The aim is to locate the pressure for which the mean nearest-neighbour distance of ZnPb2Te3 (I4/mmm) comes to 2.8831 Å within 0.0004 Å, using r2SCAN in VASP. The calculations can only be done at 0, 0.5, 1 and 2 GPa, not at values in between.

The first run, at 0 GPa, gives 2.8846 Å. At this point the result is too high. We know that pressure usually brings the atoms closer together, so the search moves to 0.5 GPa, and that run gives 2.8831 Å. This is close enough to the target of 2.8831 Å, and the search ends after two runs.